Screening crystals that contain niobium for a desired formation energy

Which of 11 crystals that contain niobium has a formation energy of -0.59 eV/atom, within 0.10 eV/atom? The formation energy is calculated with HSE06 in the unnamed plane-wave code, one candidate at a time.

For each candidate, previous calculations provide the mean nearest-neighbour distance, as shown below.

| candidate | structure | mean nearest-neighbour distance (Å) |
|---|---|---|
| Nb2AlC | R-3m | 2.350 |
| Ta2Nb4C3 | P-3m1 | 2.182 |
| TaNb4C2N3 | P-6m2 | 2.213 |
| SrNb6O16 | Amm2 | 1.948 |
| TaNbAl6 | P4/mmm | 2.709 |
| NbAs | I4_1md | 2.607 |
| TaNbSi | Fmmm | 2.599 |
| BaSrCa2Nb2O9 | P-3m1 | 2.093 |
| TaNbW2 | Heusler | 2.787 |
| NbAl | P4/mmm | 2.807 |
| NbVN2 | P3m1 | 1.876 |

Within crystals that contain niobium, earlier data show that crystals with a larger mean nearest-neighbour distance mostly also have a higher formation energy. This is used to direct the search. Starting with NbAl, the result is -0.37 eV/atom. This is too high, so a crystal with a smaller mean nearest-neighbour distance is taken next: TaNbAl6, whose mean nearest-neighbour distance is 2.709 Å. It gives -0.46 eV/atom. A straight line through the last two results puts the target at a mean nearest-neighbour distance of about 2.567 Å. Of the candidates left, TaNbSi comes nearest (2.599 Å), and it gives -0.69 eV/atom. This crystal is the one sought, and the search ends here.